## Search among crystals that contain tin for a specified formation energy

This search concerns 12 crystals that contain tin, of which one with a formation energy within 0.10 eV/atom of -1.75 eV/atom is to be found. Each candidate is evaluated separately in CP2K with PBE.

For each candidate, the volume per atom has been obtained in earlier calculations. These values are listed here.

| candidate | structure | volume per atom (Å³) |
|---|---|---|
| HfTi2SnO8 | P2 | 13.063 |
| GeSnO4 | I-4m2 | 12.854 |
| GeSnSb4S8 | P1 | 29.356 |
| Si5GeSn2 | R3m | 24.605 |
| Sn2TeS3 | C2 | 33.811 |
| SiGeSn2O8 | Pm | 10.767 |
| BaSnO3 | cubic perovskite | 14.849 |
| Si3Sn4C | P3m1 | 25.363 |
| Sn2TeS | P4/mmm | 29.728 |
| MgCdSn2Se4 | Cmmm | 25.550 |
| SrHfSnPbO6 | P4/mmm | 14.202 |
| CdSnP2 | R3m | 26.929 |

Among crystals that contain tin, a larger volume per atom has mostly been found together with a higher formation energy in earlier results, and the search is guided accordingly. Starting with GeSnO4, a value of -1.34 eV/atom was obtained. Since the value was above the target, SiGeSn2O8 was tried next, with a smaller volume per atom of 10.767 Å³. The result was -1.69 eV/atom. This crystal reproduces -1.75 eV/atom within the tolerance and is therefore the one that was looked for.